We calculate the minimum optical phonon frequency of 10 crystals of space group Pm one by one with PET-OMAD-S in UPET until one lands within 4 cm⁻¹ of 72 cm⁻¹. We already know the bulk modulus of each candidate from earlier calculations, listed here.

```
candidate   bulk modulus (GPa)
Si5PbN8                  165.4
Zr3Si2GeN8               103.9
ScHfTi2Si4               133.6
ScRh6Te2C2               139.6
Al8As7P                   69.2
ZrSi7C8                  196.6
MgZnCd2Te4                40.7
ScAl6GaN8                186.7
Hf5Pt3Si8                147.2
HfTi2MoSi8               141.7
```

Within crystals of space group Pm, a higher bulk modulus mostly means a higher minimum optical phonon frequency, as earlier results show. This trend steers the selection. First, MgZnCd2Te4 yields 29 cm⁻¹. To raise the value, we pick a crystal with a higher bulk modulus, Zr3Si2GeN8 at 103.9 GPa. It gives 55 cm⁻¹. A straight line through the last two results puts the target at a bulk modulus of about 145.2 GPa. The closest remaining candidate is Hf5Pt3Si8, at 147.2 GPa, and it gives 37 cm⁻¹. Contrary to the guiding rule, Hf5Pt3Si8 lands further from the target. The bulk modulus does not decide the outcome alone, and we go on. To raise the value, we pick a crystal with a higher bulk modulus, ScAl6GaN8 at 186.7 GPa. It gives 126 cm⁻¹. From the last two results, a linear estimate gives a bulk modulus of about 162.7 GPa. The closest candidate left is Si5PbN8 (165.4 GPa), which gives 72 cm⁻¹. The result lies within the tolerance, so this is the crystal we look for, found after five runs.